### Biaxial strain in the (001) plane as a control on the strain normal to the plane of HfTi3Si4 (Pm)

At which biaxial strain in the (001) plane does the strain normal to the plane of HfTi3Si4 (Pm) reach 0.97 %, within 0.20 %? I answer this question with calculations using PBEsol in the unnamed code. Calculations are available only at the following settings: -2, -1, +1 and +2 %.

The first run, at +2 %, gives −1.66 %. The value so far is too low. Since a crystal that is stretched in a plane usually gets thinner across it, I move to +1 %, which gives −0.85 %. A linear estimate from the last two results places the target near −1.2 %. I therefore ran at −1 %, the closest setting available, which gives 0.90 %. This lies within the tolerance of the target, so I end the search here, after three runs.